This entry records a search for the pressure at which SiC (wurtzite) attains a lattice parameter c of 5.0393 Å to within 0.0020 Å, using PBEsol in VASP. Calculations for this entry are available only at 0, 1.5, 3 and 6 GPa.

Starting at 0 GPa, the calculation gives 5.0506 Å.

Given that pressure usually shortens the lattice parameters, a result that is too high calls for a move toward 1.5 GPa. The run there gives 5.0392 Å. The value is close enough to the target of 5.0393 Å, which ends the search after two runs.